Biaxial strain in the (111) plane and the maximum atomic spin moment of Fe (bcc)

This section asks one question. What biaxial strain in the (111) plane gives Fe (bcc) a maximum atomic spin moment of 2.229 μB, within 0.007 μB? Runs with PBEsol in Quantum ESPRESSO 7.5 settle it. The calculations can be done at 0, +1.5, +3 and +4.5 % only.

The search begins at +4.5 %, with a result of 2.320 μB.

The search started from an extreme setting. That run gave a value that was too high. All remaining settings therefore lie on one side. The next choice was +3 %, which gave 2.276 μB.

A straight line through the last two runs reaches the target at about +1.4 %. The nearest available setting is +1.5 %. It gives 2.230 μB.

This is close enough to the target of 2.229 μB. The search stops here.